Using RPBE in VASP, we determined the biaxial strain in the (001) plane required for the in-plane stress of SnO2 (rutile) to equal -7.87 GPa within 0.70 GPa. Runs are available at -3, -1.5, +1.5 and +3 % and at no other settings.

The first calculation, at +1.5 %, gave 3.47 GPa. The current result was too high, and given that more stretching needs more tensile stress, the appropriate next setting was -1.5 %. This run returned -3.96 GPa. The last two results, joined by a straight line, point to about -3.1 %. A calculation at the nearest available setting, -3 %, gave -8.33 GPa. With this value inside the tolerance, the search was concluded.